The biaxial strain in the (010) plane is sought at which the density of Ga2BAs3 (Imm2) comes to 5.19 g/cm³ (tolerance 0.01 g/cm³). Method: MACE-MPA-0 in MACE 0.3.16. Runs are possible only at -3, -2, -1 and 0 %.

The first run, at 0 %, gives 5.12 g/cm³.

The value is too low. Since stretching a crystal usually lowers its density, the next setting is -1 %, which gives 5.19 g/cm³. The result is close enough to 5.19 g/cm³, so the search is complete after two runs.